The question addressed here is which of 13 crystals that contain indium has a maximum zone-centre phonon frequency without LO shift of 241.14 cm⁻¹, within 20.00 cm⁻¹. The maximum zone-centre phonon frequency without LO shift is calculated for one candidate at a time with MACE-MPA-0 in MACE. The mean atomic mass of each candidate is already known and is listed in the following table.

```
candidate  structure  mean atomic mass (u)
TiIn2Ag         P3m1                 96.34
Al2GaInO6      P-6m2                 33.45
GaInSe3     P6_3/mmc                 84.29
Zn2InPN4         I-4                 41.57
AlIn2Bi3        P3m1                147.26
YGaIn2N4      I4/mmm                 55.54
Sc3In2N5         R3m                 43.45
YAl4InN6          Cm                 32.97
AlInC3N6         R3c                 23.81
Ti3InN4        Pm-3m                 39.31
InAgO           Cmme                 79.56
YScInN3         Imm2                 48.45
LaSc2InO6         R3                 43.96
```

The choice of candidates rests on earlier findings for crystals that contain indium, according to which their mean atomic masses and maximum zone-centre phonon frequencies without LO shift mostly vary in opposite directions.

For Ti3InN4, the first candidate, the maximum zone-centre phonon frequency without LO shift is found to be 571.46 cm⁻¹. As the result is too high, YGaIn2N4 is chosen next, its mean atomic mass of 55.54 u being higher. It produces 523.17 cm⁻¹. The value lies above the target. The next candidate is therefore GaInSe3, with a higher mean atomic mass of 84.29 u, and its calculation yields 233.95 cm⁻¹. This crystal is therefore the one sought, and the search concludes.